## Picking a crystal by its density from among crystals of space group C222

Using PBEsol in GPAW 26.7.0, I searched 8 crystals of space group C222 for a density of 6.06 g/cm³, within 0.30 g/cm³, one calculation at a time.

The table gives the mean atomic mass of each candidate, which I knew beforehand:

| candidate | mean atomic mass (u) |
|---|---|
| TiSi2O6 | 22.23 |
| TiGe2O6 | 32.12 |
| Ti2WSi6 | 49.79 |
| TiSn2O6 | 42.36 |
| TaNb2Ge6 | 89.17 |
| Ta2NbSi2Ge4 | 89.06 |
| TiC2O6 | 18.65 |
| Ga4CdNiBi4 | 128.59 |

Among crystals of space group C222, earlier results suggest that a higher mean atomic mass mostly goes with a higher density. That gave me a way to choose.

First up is TiSi2O6, with a density of 2.32 g/cm³. The value is too low, so the next candidate has a higher mean atomic mass: Ta2NbSi2Ge4, at 89.06 u, giving 9.63 g/cm³. Fitting a straight line to the last two results suggests a mean atomic mass of about 56.42 u. The nearest remaining candidate, Ti2WSi6 with 49.79 u, gives 6.07 g/cm³. This crystal fits the target of 6.06 g/cm³, and I stopped there after three runs.